Among 10 crystals that contain oxygen, one with an electronic permittivity of 4.250, within 0.100, is sought. Calculations use r2SCAN in the unnamed code, one candidate per run.

The minimum direct gap of each candidate is known from earlier calculations and is listed below.

| candidate | structure | minimum direct gap (eV) |
|---|---|---|
| SiO2 | rutile | 6.512 |
| RbReO4 | I4_1/a | 4.738 |
| MgZn2O3 | P3m1 | 1.700 |
| LiTaO3 | R3c | 4.381 |
| SiO2 | P3_221 | 6.886 |
| Li3AlGa2O6 | Cm | 1.768 |
| SrTiO3 | I4/mcm | 2.311 |
| Ag2BiSbO4 | C2 | 1.349 |
| TiO2 | I4_1/amd | 2.865 |
| HgO | P3_221 | 1.858 |

Earlier results for crystals that contain oxygen show that those with a larger minimum direct gap mostly have a lower electronic permittivity. This guides the choice of the next candidate. The first candidate is Ag2BiSbO4, with an electronic permittivity of 5.598. LiTaO3 follows, chosen for its larger minimum direct gap of 4.381 eV. Result: 4.628. The value is too high. RbReO4, whose minimum direct gap is larger at 4.738 eV, gives 2.567. The search rule, applied to the data collected, narrows the required minimum direct gap to between 4.381 eV and 4.738 eV. None of the candidates still untested lies inside these limits. LiTaO3 came closest, with 4.628. The search is therefore stopped without a crystal that meets the target of 4.250.